Pressure needed for a chosen lattice parameter b in In4AsN3 (Pmm2)

This search uses PET-OMat-S in UPET 0.3.1 to find out at which pressure the lattice parameter b of In4AsN3 (Pmm2) comes to 7.428 Å, within 0.020 Å. The available settings are limited to 0, 5, 10 and 20 GPa.

We start at 0 GPa, which gives 7.624 Å. 10 GPa comes next, because the value is too high and pressure usually shortens the lattice parameters. This run gives 7.434 Å. Close enough to 7.428 Å, so no further runs are needed.